### Fe4Ge7Sn (Amm2) and biaxial strain in the (100) plane: a step-by-step search for a wanted mean nearest-neighbour distance

This search asks which biaxial strain in the (100) plane gives Fe4Ge7Sn (Amm2) a mean nearest-neighbour distance of 2.519 Å, with a tolerance of 0.001 Å. The answer comes from a series of calculations with SevenNet-l3i5 in SevenNet 0.13.0. Only -2, -1, 0, +1 and +2 % are available as settings for the runs, and any answer must be chosen from among them.

The first run is made at -2 % and gives a value of 2.500 Å.

Since the result so far is too low and since stretching a crystal usually moves its atoms apart, the sensible next step is -1 %. Running it gives 2.501 Å.

Since the direction was right but the distance too small, the next run is at 0 %, which yields 2.506 Å.

Using a straight line through the last two points, we estimate that the target lies at about +2.6 %. The run at +2 %, the nearest available setting, yields 2.520 Å.

This is close enough to 2.519 Å to count as a match, so no further runs are needed. In total we made four runs.

All the runs from this walk-through are gathered in the next table, listed from first to last.

```json
[
  {"strain (%)": -2, "mean nearest-neighbour distance (Å)": 2.500},
  {"strain (%)": -1, "mean nearest-neighbour distance (Å)": 2.501},
  {"strain (%)": 0, "mean nearest-neighbour distance (Å)": 2.506},
  {"strain (%)": 2, "mean nearest-neighbour distance (Å)": 2.520}
]
```